Candidates for a given maximum instantaneous d-shell moment from crystals of space group P4/mmm

Among 10 crystals of space group P4/mmm, which one has a maximum instantaneous d-shell moment of 3.666 μB? The tolerance is 0.100 μB. Candidates are calculated one after another with PBEsol+DMFT in w2dynamics. Before these calculations, all structures had been relaxed with r2SCAN. DMFT describes the paramagnet at 600 K.

The maximum lasting d-shell moment of each candidate is known from earlier calculations. The values are listed below.

```json
[
  {"candidate": "TiAl2Pt", "max. lasting moment of a d shell (μB)": 0.160},
  {"candidate": "Ca2TaFeO6", "max. lasting moment of a d shell (μB)": 4.599},
  {"candidate": "MnNi6Sn", "max. lasting moment of a d shell (μB)": 3.478},
  {"candidate": "Pt3Rh", "max. lasting moment of a d shell (μB)": 0.267},
  {"candidate": "SrLaFe2O5", "max. lasting moment of a d shell (μB)": 4.288},
  {"candidate": "Ba2TaFeO6", "max. lasting moment of a d shell (μB)": 4.646},
  {"candidate": "Ni6PtSn", "max. lasting moment of a d shell (μB)": 0.361},
  {"candidate": "Mn4In5Ni", "max. lasting moment of a d shell (μB)": 3.595},
  {"candidate": "NbAl", "max. lasting moment of a d shell (μB)": 0.093},
  {"candidate": "Sr2TaFeO6", "max. lasting moment of a d shell (μB)": 4.596}
]
```

Within crystals of space group P4/mmm, the maximum lasting d-shell moments and maximum instantaneous d-shell moments from earlier results mostly rise together. A larger maximum lasting d-shell moment thus points to a larger maximum instantaneous d-shell moment. This guides which candidate is tried next.

Candidate one is Pt3Rh. Its calculated maximum instantaneous d-shell moment is 1.295 μB.

The value is below the target. The next candidate needs a larger maximum lasting d-shell moment. Mn4In5Ni has 3.595 μB and gives 3.723 μB.

The tolerance is met by this crystal. The search took two runs in total.